# TiMoN2 (P-6m2): setting the lattice parameter c by pressure

Target: a lattice parameter c of 5.5350 Å for TiMoN2 (P-6m2), within 0.0020 Å. The setting varied is pressure, and each run uses PBE in VASP. The choice of setting is confined to 0, 3, 6 and 9 GPa.

The search starts at 0 GPa, which gives 5.5820 Å.

3 GPa is chosen next because the value is too high and pressure usually shortens the lattice parameters. It gives 5.5659 Å.

Drawing a straight line through the last two results gives about 8.8 GPa, so the next run is at 9 GPa, the nearest setting. It gives 5.5356 Å.

This is within the tolerance, so the search ends.